Which of 11 crystals that contain gallium reaches a transverse speed of sound of 4.21 km/s within 0.05 km/s? We answer this by calculating each candidate in turn with MACE-MPA-0 in MACE. The following table collects the volume per atom of the candidates, taken from earlier calculations.

```
candidate     structure  volume per atom (Å³)
GdGa3O6            C2/m                  12.9
Al2Ga2SnO8         C2/m                  11.6
Al2GaSb2As         Imm2                  27.7
Ga2CdO4             R3m                  12.5
AlGa4In3O12       P-3m1                  11.5
Al3Ga3As2P4          Cm                  21.8
Al2Ga3Sb2As3        R3m                  26.0
ScGaSi2O7            C2                  11.2
Ga5SbAs2P2          R3m                  23.6
Ga6Sb2AsP3           Pm                  24.0
ScVGa2             Pmmm                  16.3
```

Earlier results for crystals that contain gallium show that those with a larger volume per atom mostly have a lower transverse speed of sound. This guides the choice of candidates. Our first calculation, on Ga6Sb2AsP3, returns 2.63 km/s. The value falls short, so we move to AlGa4In3O12, with a smaller volume per atom of 11.5 Å³. It returns 3.34 km/s. Too low. The next candidate, ScGaSi2O7, has a smaller volume per atom (11.2 Å³) and yields 4.22 km/s. It is the crystal the search is after, so no further candidate is checked.